The task is to find, among 8 films with (11-20) faces, one whose ionisation energy equals 5.846 eV to within 0.070 eV. Candidates are calculated one after another with HSE06, using VASP 6.6.1. The atomic positions and cell shapes come from a prior relaxation at the PBE level. For each candidate, the band gap is already known from previous calculations:

```
candidate        crystal structure                    film  band gap (eV)
In3SbP2(11-20)                P3m1                   8.7 Å            1.5
ScAlN2(11-20)                 P3m1                   8.3 Å            3.1
NaCrSe2(11-20)                   –  8 Å, Na at the surface            1.1
SnC(11-20)                wurtzite         7.2 Å, H-capped            3.4
MgCdS2(11-20)                 P3m1                   4.1 Å            3.9
Mg5Se2S3(11-20)                R3m                   4.1 Å            3.9
MgGeN2(11-20)                 P3m1                   6.5 Å            2.2
AlAs(11-20)               wurtzite                   4.0 Å            2.7
```

For films with (11-20) faces, earlier work suggests a general tendency: where the band gap is larger, the ionisation energy is mostly higher as well. The search makes use of this. The search starts with MgCdS2(11-20), which gives 7.144 eV. Too high, then. Moving to a smaller band gap leads to MgGeN2(11-20) (2.2 eV), for which the calculation returns 5.881 eV. This is the crystal the search was meant to find, and it took two runs to reach it.